I want to find the biaxial strain in the (11-20) plane at which GaN (wurtzite) has a band gap of 1.63 eV, to within 0.02 eV. The runs use PBEsol in VASP. The calculations can be set up at -1.6, -0.8, 0, +0.8 and +1.6 %, and at no other settings.

The first run, at 0 %, gives 1.90 eV. Too high so far. Since a single run gives no direction, a second one follows at +1.6 %, with 1.62 eV. With this result inside the tolerance, the search is complete after two runs. Interpolated between the runs, 1.63 eV exactly corresponds to roughly +1.543 %.